## Search among crystals of space group P31m for a given density

Which of 13 crystals of space group P31m comes to a density of 10.521 g/cm³, within 0.300 g/cm³? Calculations with MACE-MPA-0 in MACE, made one candidate at a time, answer this.

The search draws on the known mean atomic mass of each candidate, given in this table.

```json
[
  {"candidate": "Sc2AlGa3P6", "mean atomic mass (u)": 43},
  {"candidate": "TiOsAs", "mean atomic mass (u)": 104},
  {"candidate": "NiBi2", "mean atomic mass (u)": 159},
  {"candidate": "Si8GeSn3", "mean atomic mass (u)": 54},
  {"candidate": "Lu2Y3AlO9", "mean atomic mass (u)": 53},
  {"candidate": "Al2Ga3InP3N3", "mean atomic mass (u)": 43},
  {"candidate": "Hf3W2MoC3N3", "mean atomic mass (u)": 90},
  {"candidate": "AlGa2In3N6", "mean atomic mass (u)": 50},
  {"candidate": "In6SbAs5", "mean atomic mass (u)": 99},
  {"candidate": "Cd2BiPTe6", "mean atomic mass (u)": 123},
  {"candidate": "HfV2Si3C6", "mean atomic mass (u)": 36},
  {"candidate": "Al6As3P2N", "mean atomic mass (u)": 39},
  {"candidate": "Al5GaP6", "mean atomic mass (u)": 33}
]
```

Among crystals of space group P31m, a higher mean atomic mass has mostly gone with a higher density in earlier results. This guided the choice of candidates.

A first calculation for Si8GeSn3 gave 3.731 g/cm³. The value was too low. Cd2BiPTe6 has a higher mean atomic mass (123 u) and gave 6.379 g/cm³. As the result was below the target, the next candidate needed a higher mean atomic mass. NiBi2, with 159 u, gave 10.630 g/cm³. With this result inside the tolerance, this crystal is the one sought, found after three runs.